Using PBEsol in the unnamed plane-wave code, candidates from 13 crystals of three elements are calculated one after another to find a maximum zone-centre phonon frequency without LO shift of 674.93 cm⁻¹, within 20.00 cm⁻¹. Earlier calculations give the mean nearest-neighbour distance of each candidate, as listed below.

| candidate | mean nearest-neighbour distance (Å) |
|---|---|
| Ti2CO (R-3m) | 2.11 |
| NbAl2Ir (P4/mmm) | 2.75 |
| TaNbB2 (P-6m2) | 2.21 |
| Mg2Cd3Te5 (R3m) | 2.80 |
| Hf2PC (P-3m1) | 2.39 |
| RbFe2Bi2 (I4/mmm) | 2.80 |
| Hg4Se3S (P3m1) | 2.61 |
| In4Se3S (Pm-3m) | 2.88 |
| Al3NiAg (P3m1) | 2.47 |
| ZnSnO3 (R3c) | 2.00 |
| PaNa3F8 (I4/mmm) | 2.25 |
| NbAl10W (P312) | 2.76 |
| Cu4PdSn (F-43m) | 2.56 |

The choice draws on earlier results for crystals of three elements: those with a larger mean nearest-neighbour distance mostly show a lower maximum zone-centre phonon frequency without LO shift.

The first candidate is PaNa3F8, with a maximum zone-centre phonon frequency without LO shift of 532.89 cm⁻¹. Since the result is below the target, the next candidate has a smaller mean nearest-neighbour distance. The choice is ZnSnO3 (2.00 Å), which gives 668.58 cm⁻¹. Thus the crystal being looked for is found after two runs.